# A crystal with the wanted elastic constant C33 among crystals that contain gallium

The target was an elastic constant C33 of 70.1 GPa, within 10.0 GPa. The candidates were 12 crystals that contain gallium. I calculated one at a time, with PET-OMAD-S in UPET.

Below is what earlier calculations give for the volume per atom of each candidate.

```
candidate,volume per atom (Å³)
GaIn4Sb3As2 (R3m),30.8
AlGa3InSb5 (R3m),29.8
Ga7As3N4 (R3m),15.7
Ga2InBi3 (P3m1),33.7
GaIn2N3 (P3m1),14.1
Ga5BP2N4 (P3m1),12.7
Al2GaP2N (I-4m2),16.3
Ga3InB2As6 (P3m1),20.4
GaBN2 (P-4m2),8.4
RbGaSbH (P3m1),25.7
Li2AlGa2As (P3m1),17.6
AlGaHgS4 (I-4),22.1
```

I chose by volume per atom. In earlier results for crystals that contain gallium, crystals with a larger volume per atom mostly have a lower elastic constant C33.

The first run was for Ga5BP2N4. It gave an elastic constant C33 of 334.1 GPa. That is too high, so I picked a crystal with a larger volume per atom: AlGa3InSb5, at 29.8 Å³. It gave 92.8 GPa. Drawing a straight line through the last two points gives a volume per atom of roughly 31.4 Å³. GaIn4Sb3As2, at 30.8 Å³, is the nearest one left. It gave 85.9 GPa. Too high. Next was Ga2InBi3, with a larger volume per atom of 33.7 Å³. The result was 68.3 GPa. This one fits, so I stopped here.